### Searching crystals of space group R3 for a target band gap

Among 12 crystals of space group R3, we looked for a band gap of 3.17 eV, within 0.10 eV. The band gap was computed with WC in FLEUR for one candidate at a time. The crystal structures had been relaxed beforehand with PBEsol. For each candidate, the table gives the known mean atomic mass.

```json
[
  {"candidate": "NaAgBi2O6", "mean atomic mass (u)": 64},
  {"candidate": "Ru4Si3Ge", "mean atomic mass (u)": 70},
  {"candidate": "Co3IrSi3Ge", "mean atomic mass (u)": 66},
  {"candidate": "ZnGeSn2O6", "mean atomic mass (u)": 47},
  {"candidate": "SrCa2Ga3Ge3H3", "mean atomic mass (u)": 50},
  {"candidate": "CoNi3Sn4", "mean atomic mass (u)": 89},
  {"candidate": "MgCdSn2O6", "mean atomic mass (u)": 47},
  {"candidate": "Li2TaNbO6", "mean atomic mass (u)": 38},
  {"candidate": "Li7ZrO6", "mean atomic mass (u)": 17},
  {"candidate": "GaIn2BiO6", "mean atomic mass (u)": 60},
  {"candidate": "ZnCdGe2O6", "mean atomic mass (u)": 42},
  {"candidate": "Sc3GaO6", "mean atomic mass (u)": 30}
]
```

The choice of candidates followed a trend from earlier results for crystals of space group R3. In these, the band gap mostly falls as the mean atomic mass rises.

1. For Co3IrSi3Ge, the first candidate, the band gap is 0.00 eV.
2. The result falls short of the target. Sc3GaO6, with its lower mean atomic mass of 30 u, gives 4.33 eV.
3. The value is too high. The next candidate, ZnCdGe2O6, has a higher mean atomic mass of 42 u and gives 1.91 eV.
4. A straight line through the last two results puts the target at a mean atomic mass of about 36 u. Of the remaining candidates, Li2TaNbO6 comes nearest (38 u). It gives 3.51 eV.

The search ends here with no result. The mean atomic mass sought lies between 38 u and 42 u, as follows from the computed values and the search rule. None of the uncomputed candidates falls in this window. The closest result remains that of Li2TaNbO6, at 3.51 eV, against a target of 3.17 eV.